This memo records a search for the strain along [0001] under uniaxial stress at which AuPbO2 (P6_3/mmc) reaches a transverse strain of 0.44 %, give or take 0.08 %. All runs use PET-MAD-S 1.6 in UPET 0.3.1. Runs are available only at -1.6, -0.8, +0.8 and +1.6 %.

Starting point: +1.6 %, with a result of -0.79 %.

The value so far is too low. Since a crystal that is stretched in one direction usually shrinks across it, I moved to -0.8 %, which gave 0.42 %.

This is close enough to the target of 0.44 %, and the search ends after two runs.